## Selecting from crystals of space group P4/mmm by elastic constant C12

Among 15 crystals of space group P4/mmm, one with an elastic constant C12 within 6.00 GPa of 66.17 GPa is sought. Calculations with LDA in the unnamed plane-wave code are run for one candidate at a time.

Listed below is the mean nearest-neighbour distance of the candidates, as found in earlier calculations.

```
candidate  mean nearest-neighbour distance (Å)
ScTiN2                                    2.14
ReMoO6                                    1.86
LiNiCu2                                   2.45
ZnCo6GeC2                                 1.97
TiInN2                                    2.18
LaScAl2O6                                 1.96
TiRuPb2O6                                 2.09
TlAg                                      3.01
Mn4FeCo3                                  2.39
LaYAl2O6                                  1.99
LaLuAl2O6                                 1.98
CdAg                                      2.85
Sr2TiBiO6                                 2.14
Ba2TiRuO6                                 2.11
ZnHg                                      2.76
```

The choice of candidates follows a pattern seen in earlier results for crystals of space group P4/mmm: a larger mean nearest-neighbour distance mostly comes with a lower elastic constant C12. Starting with ScTiN2, the calculation gives 162.90 GPa. Since the value is above the target, a candidate with a larger mean nearest-neighbour distance is chosen: ZnHg, at 2.76 Å. Its result is 70.16 GPa. This is the crystal that was looked for, so the search ends here.